Aim: find the strain along [0001] under uniaxial stress at which GaInN2 (P3m1) has a volume per atom of 13.56 Å³, within 0.01 Å³. Calculations with PBEsol in VASP 6.6.1. The calculations can be done at -1.2, 0, +1.2 and +2.4 % and at no other settings.

Starting at 0 %, the result is 13.40 Å³.
Value too low at this point. Because stretching a crystal usually gives it more volume, the correction points toward +2.4 %. Run at +2.4 %: 13.56 Å³.
That meets the target 13.56 Å³ within tolerance. Search stopped after two runs.